The target is a substitution energy of 3.9 eV with a tolerance of 0.2 eV, among 11 zinc-doped crystals that contain oxygen. Calculations use PBEsol in Quantum ESPRESSO, one candidate at a time.

Known changes in volume per atom from earlier calculations, one per candidate:

```
candidate   crystal structure                      defect  change in volume (%)
ScAlO3                    R32  Zn-doped, cell of 40 atoms                  1.23
AlInO3                    R3c  Zn-doped, cell of 40 atoms                 −0.84
LiNbO3                    R-3  Zn-doped, cell of 40 atoms                 −0.31
Li2TaNbO6                  R3  Zn-doped, cell of 40 atoms                  0.98
SrLaGaO4                 I4mm  Zn-doped, cell of 35 atoms                  0.28
Sc2CdO4                   R3m  Zn-doped, cell of 28 atoms                 −2.65
Hg6Si2O7                 C2/m  Zn-doped, cell of 30 atoms                 −0.58
YCuO2                    R-3m  Zn-doped, cell of 28 atoms                  0.43
Li2Ta2PbO7             I4/mmm  Zn-doped, cell of 24 atoms                  0.62
InAgO2                   R-3m  Zn-doped, cell of 28 atoms                  0.37
Cr2O3                    R-3c  Zn-doped, cell of 40 atoms                  0.52
```

Earlier results for zinc-doped crystals that contain oxygen show that those with a larger change in volume per atom mostly have a higher substitution energy. This guides the choice.

1. For Zn-doped InAgO2, the first candidate, the calculated substitution energy is −0.7 eV.
2. To raise the value, the next choice has a larger change in volume per atom: Zn-doped ScAlO3, with 1.23 %, giving 5.8 eV.
3. The last two results, joined by a straight line, point to a change in volume per atom of roughly 0.98 %. Among those left, Zn-doped Li2TaNbO6 is closest at 0.98 %, and its result is 3.0 eV.

The search is complete without a hit. Its guiding rule, applied to the results, places the change in volume per atom of the wanted crystal between 0.98 % and 1.23 %. All untried candidates fall outside this window. The closest value, 3.0 eV, was found for Zn-doped Li2TaNbO6.